### Ag5Br4F (I4/mmm): pressure required for a given lattice parameter c

Calculations with PBEsol in SIESTA were used to find at which pressure the lattice parameter c of Ag5Br4F (I4/mmm) came to 5.4342 Å, within 0.0070 Å. Only the settings 0, 1.5, 3 and 6 GPa were open to calculation.

At 0 GPa, the starting point, the result was 5.4667 Å.

1.5 GPa was tried next and gave 5.4320 Å. It had been chosen because the value was too high and because pressure usually shortens the lattice parameters.

The target of 5.4342 Å was thereby met within the tolerance, and the search ended after two runs.